For CoIr2Ru2 (R3m), runs with PBEsol in VASP search for the strain along [0001] under uniaxial stress that brings the density to 15.81 g/cm³, within 0.02 g/cm³. Sampling is restricted to 0, +1.5, +3 and +4.5 %, with nothing in between.

First run: 0 %, giving 16.31 g/cm³. Next is +1.5 %, chosen because stretching a crystal usually lowers its density and the value so far is too high. It gives 16.15 g/cm³.

Following a straight line through the last two runs leads to about +4.7 %. At +4.5 %, nearest to that, the result is 15.81 g/cm³. This falls within the tolerance, so the search for 15.81 g/cm³ ends with three runs.